The search covers 12 crystals of space group P3m1. Target: a mean nearest-neighbour distance of 2.324 Å, within 0.020 Å. Each candidate is calculated in turn, with MACE-MPA-0 in MACE 0.3.16. The table below gives the known mean atomic mass of each candidate.

```
candidate    mean atomic mass (u)
Hg6TeSe3S2                    136
Co2Ni6Si3Ge                    52
CdHgPCl                        95
Zn5HgTeS5                      68
SrMgCuAs2                      65
AlGaPN                         35
ZnPb3Se2S2                    114
Al3NiPt                        67
In3Sb2N                       100
ScAlInN3                       38
La2LuYO6                       64
Hf2Ge3SnO9                     56
```

Among crystals of space group P3m1, a higher mean atomic mass mostly goes with a larger mean nearest-neighbour distance. Earlier results show this. The choice of candidate follows it.

The search starts with CdHgPCl. The result is 2.582 Å.

Too high. La2LuYO6, with a lower mean atomic mass of 64 u, comes next. It yields 2.341 Å.

This is the crystal sought. The search ends.